**Determining the biaxial strain in the (11-20) plane needed for a given volume per atom of TiSiC2 (P3m1)**

In this example we ask at which biaxial strain in the (11-20) plane the volume per atom of TiSiC2 (P3m1) reaches 11.87 Å³, within 0.02 Å³. We answer the question with calculations using MACE-MPA-0 in MACE. In the present case, a calculation can be run at -0.8, 0, +0.8 and +1.6 % only.

Our starting point is 0 %, which gives 11.70 Å³. The current value is too low. From physics we expect the following: stretching a crystal usually gives it more volume. Following this, we continue with +1.6 % and obtain 11.91 Å³. Since the results at 0 % and +1.6 % enclose the target, the next run is at +0.8 %, between the two. The result is 11.80 Å³. The search ends without a setting that meets the tolerance. The target of 11.87 Å³ lies between the results for +0.8 % and +1.6 %, which are neighbouring settings, but neither result is close enough. The closer of the two is +1.6 %, with 11.91 Å³. A straight line between the two results reaches the target at about +1.31 %.